We want the strain along [100] under uniaxial stress at which Nb3AlPtMo3 (Pmm2) has a density of 10.408 g/cm³, within 0.010 g/cm³. The calculations for this are done with PBEsol in VASP. Only the settings -3, -2, -1 and 0 % can be used for the runs, so we have to pick from this list.

At 0 %, the first calculation gives 10.271 g/cm³. So far the value is too low. Here some physics helps: stretching a crystal usually lowers its density. Following that, we try -1 % and get 10.324 g/cm³. A linear estimate based on the last two runs points to about -2.6 %. At -3 %, the nearest available setting, the result is 10.427 g/cm³. The target lies between the results at -3 % and -1 %, so the next run is at -2 %, which lies between them. It gives 10.377 g/cm³. So the search ends without a match. The target, 10.408 g/cm³, lies between the results of the neighbouring settings -3 % and -2 %, and neither is close enough. Of the two, -3 % comes closest with 10.427 g/cm³. If we join the two results with a straight line, it crosses the target at about -2.6 %.